We seek the biaxial strain in its plane at which BiSbTe3 (single layer) has a band gap of 0.731 eV, to within 0.030 eV, and determine it with PBEsol calculations in FLEUR. Only a discrete set of settings can be examined here, namely -3, -1.5, 0, +1.5 and +3 %.

Starting at 0 %, we find 0.781 eV. That lies above the target, but from one point we cannot yet tell the direction. A second run at +3 % gives 0.498 eV. The target thus lies between the results at 0 % and +3 %, so the next run is made at +1.5 %, between the two. It gives 0.647 eV. The available settings do not allow the target of 0.731 eV to be met within the tolerance. The two neighbouring settings 0 % and +1.5 % bracket it, and 0 % comes nearer, with 0.781 eV. A straight line between their results meets the target at about +0.6 %.